I looked for a maximum zone-centre phonon frequency without LO shift of 956 cm⁻¹, within 10 cm⁻¹, among 14 crystals of three elements. Each candidate was calculated in turn, using PBE+D3(BJ) in the unnamed plane-wave code. Below is what earlier calculations give for the mean nearest-neighbour distance of each candidate.

```
candidate  structure  mean nearest-neighbour distance (Å)
AlCuSe2         R-3m                               2.3251
ReW3Se8        P-6m2                               2.5309
TaSeS          P-6m2                               2.5315
ZnCu3O4         I4mm                               1.9447
Nb2Te3Se        P3m1                               2.7246
TaWS4             Cm                               2.4222
GaInTe2       P6_3mc                               2.6954
LiPO2           P3m1                               1.8117
TaWSe4         P-6m2                               2.5635
TiSeS           P3m1                               2.4494
TiSnS4          P2/m                               2.4669
Mo2TeSe3       P-3m1                               2.5615
HfTaSe4         C2/m                               2.6126
Zn2SbBr          R3m                               2.5996
```

For crystals of three elements, earlier results show a clear trend. A larger mean nearest-neighbour distance usually means a lower maximum zone-centre phonon frequency without LO shift. So I picked candidates with that in mind.

1. I started with GaInTe2, which gave 243 cm⁻¹.
2. That falls short. A crystal with a smaller mean nearest-neighbour distance should help, so I ran LiPO2, whose mean nearest-neighbour distance is 1.8117 Å. It gave 962 cm⁻¹.

That matches 956 cm⁻¹ within the tolerance. This is the one. It took two runs.